The aim is to identify which of 12 crystals of two elements has a shear modulus of 217.4 GPa, within 4.0 GPa. The shear modulus is calculated for one candidate at a time, using PBE+rVV10L in VASP 6.6.1.

Values of the volume per atom from earlier calculations are available for each candidate and are shown in the table below.

| candidate | structure | volume per atom (Å³) |
|---|---|---|
| InAs | rock salt | 23.4 |
| CdS | wurtzite | 25.6 |
| MgCl2 | CdI2 type | 23.0 |
| MgI2 | CdI2 type | 35.0 |
| SnC | rock salt | 13.7 |
| AlN | rock salt | 8.4 |
| CdTe | wurtzite | 35.5 |
| InAs | zinc blende | 29.2 |
| GaN | zinc blende | 11.7 |
| GaSb | zinc blende | 29.5 |
| TaCu | P4/mmm | 15.0 |
| GaP | zinc blende | 20.6 |

Earlier results for crystals of two elements show that those with a larger volume per atom mostly have a lower shear modulus. This relation is used to guide the choice of candidates.

For MgI2, the first crystal considered, the calculation gives 8.3 GPa. The value lies below the target. The search therefore moves to AlN, whose volume per atom of 8.4 Å³ is smaller, and obtains 219.3 GPa. This crystal is therefore the one sought, and the search ends after two runs.